The question is which of 11 crystals that contain aluminium reaches a refractive index of 2.64, with a tolerance of 0.03. Candidates are calculated individually with PBEsol in VASP. Earlier calculations give the minimum direct gap for every candidate, as shown in the following table.

| candidate | structure | minimum direct gap (eV) |
|---|---|---|
| YAl2GaN4 | Pm | 2.671 |
| NbAlO4 | P-4m2 | 2.232 |
| InAlN2 | Cmmm | 1.835 |
| AlGaAg2S4 | I-4 | 1.393 |
| TaAlO4 | P2/c | 3.853 |
| AlNO4 | P3_221 | 5.671 |
| SrLaAlO4 | I4mm | 3.220 |
| NbAlPb2O6 | Fm-3m | 2.607 |
| NbAlO4 | Pbcn | 2.836 |
| Al4GaP5 | R3m | 2.097 |
| La2AlInO6 | R-3 | 4.287 |

The candidates are crystals that contain aluminium. For such crystals that contain aluminium, earlier results link a larger minimum direct gap with a lower refractive index in most cases. The choice relies on this link.

The first calculation, for InAlN2, yields a refractive index of 2.72.

Since the value is above the target, a crystal with a larger minimum direct gap is chosen next. This is Al4GaP5 (2.097 eV), which gives 2.96.

The result for Al4GaP5 moved away from the target, against the rule of thumb, so minimum direct gap alone does not decide the outcome. The search continues. To bring the value down, SrLaAlO4 is calculated next, with a larger minimum direct gap of 3.220 eV. It yields 2.09.

Joining the two most recent results by a straight line indicates a minimum direct gap of about 2.510 eV. Among those left, NbAlPb2O6 (2.607 eV) lies nearest and gives 2.62.

With this result the target of 2.64 is met, and the search stops after four runs.